Calculations with PET-OMat-S+D3(BJ) in UPET show at which biaxial strain in the (001) plane the volume per atom of Ga4InAs5 (Imm2) comes to 24.228 Å³, within 0.030 Å³. We can compute results at -1, 0, +1 and +2 %, and at no other setting.

The first run, at +2 %, gives 24.457 Å³. A value that is too high calls for a change of setting. Since stretching a crystal usually gives it more volume, the change went toward 0 %. This gave 24.002 Å³. The last two runs define a straight line. It meets the target near +1.0 %. The nearest setting we can use is +1 %, which gives 24.230 Å³. This meets the target of 24.228 Å³ within the tolerance. The search ends after three runs.